Using r2SCAN in the unnamed plane-wave code, we calculate the volume per atom of 12 crystals that contain aluminium one by one until one comes within 0.8 Å³ of 15.1 Å³. We already have the mean atomic mass for each candidate, so we list it here:

```
candidate,mean atomic mass (u)
Al3Ga3AsN5 (P3m1),36.26
AlGa5As2P4 (Cm),54.11
TiAl3 (P6_3/mmc),32.20
Mg2AlAuTe4 (I-42m),97.87
TiAl (P-3m1),37.42
Al2Mo (P6/mmm),49.97
AlGaIn4Sb6 (P3m1),107.21
YScAlGaN4 (Pm),35.82
Al2GaBN4 (Pm),23.82
Hf2Al3Ni (R-3m),82.77
Al3Ga2Sb5 (C2),82.92
AlGa2In3As6 (P1),80.03
```

For crystals that contain aluminium, earlier results suggest that the mean atomic mass and the volume per atom tend to rise together: a higher mean atomic mass mostly means a larger volume per atom. That guides which candidate to try.

We start with Mg2AlAuTe4, which gives 31.8 Å³.

That is too high, so we pick a crystal with a lower mean atomic mass next: TiAl, whose mean atomic mass is 37.42 u. It gives 16.7 Å³.

A linear estimate from the last two results points to a mean atomic mass of roughly 31.01 u. The closest remaining candidate is TiAl3, at 32.20 u, which gives 15.6 Å³.

So this crystal matches within the tolerance, and the search stops here.